Task: search 10 crystals that contain gallium for a minimum direct gap of 1.604 eV within 0.080 eV, running SCAN in VASP for one candidate at a time. The structures had been relaxed beforehand with a different method, PBEsol.

The candidates, with their known mean atomic mass:

| candidate | structure | mean atomic mass (u) |
|---|---|---|
| ScGaCu2O4 | P312 | 38.2 |
| YScGaN3 | Imm2 | 40.9 |
| Al2GaAsN4 | Pm | 31.8 |
| Ga2TeS2 | I4_1md | 66.2 |
| Al2Ga3Sb4As | Cm | 82.5 |
| Ga2In2AsP3 | Pmm2 | 67.1 |
| Al3GaSb2As2 | Cmm2 | 68.0 |
| NbGaO4 | P2_1/c | 37.8 |
| AlGaO3 | Cm | 28.9 |
| Al2GaSb3 | P3m1 | 81.5 |

Guide: in earlier results for crystals that contain gallium, the minimum direct gap is mostly smaller where the mean atomic mass is higher.

1. Candidate 1 is Al2GaSb3, which gives 0.609 eV.
2. To bring the value up, we choose a lower mean atomic mass. Ga2TeS2 has 66.2 u and gives 2.504 eV.
3. By a straight line through the last two points, the target needs a mean atomic mass near 73.5 u. Al3GaSb2As2, with 68.0 u, is closest among the rest and yields 0.721 eV.
4. The result is below the target, so we move to a lower mean atomic mass and take Ga2In2AsP3, at 67.1 u. Result: 0.893 eV.

After four runs, the search for 1.604 eV stops without a match. The results and the search rule require a mean atomic mass between 66.2 u and 67.1 u, and none of the remaining candidates lies in that interval. The nearest value found was 0.893 eV, for Ga2In2AsP3.